Problem: at which biaxial strain in the (100) plane does the mean nearest-neighbour distance of ZrTiSe4 (P2/m) reach 2.586 Å, to within 0.001 Å? This is answered by calculations with PBE+D3(BJ) in VASP. Restrict the search to -1, -0.5, 0, +0.5 and +1 %, since these are the only settings at which runs can be carried out.

The first run, at +1 %, gives 2.593 Å. The current result is too high. Given that stretching a crystal usually moves its atoms apart, 0 % is the sensible next choice, and it yields 2.586 Å. That is close enough to the target, so we stop here.